Goal: find the biaxial strain in the (0001) plane at which the volume per atom of Ti4CrN3 (P6_3/mmc) reaches 10.85 Å³, within 0.02 Å³. Calculations with PBEsol in Quantum ESPRESSO answer this. Possible settings: -1, -0.5, 0, +0.5 and +1 % only.

A first calculation at 0 % yields 10.77 Å³.
Next run: +1 %, chosen because the value is too low and stretching a crystal usually gives it more volume. It gives 10.94 Å³.
Drawing a straight line through the last two results puts the target near +0.47 %. Next run at +0.5 %, the nearest available, gives 10.86 Å³.
Close enough to 10.85 Å³, and the search stops here.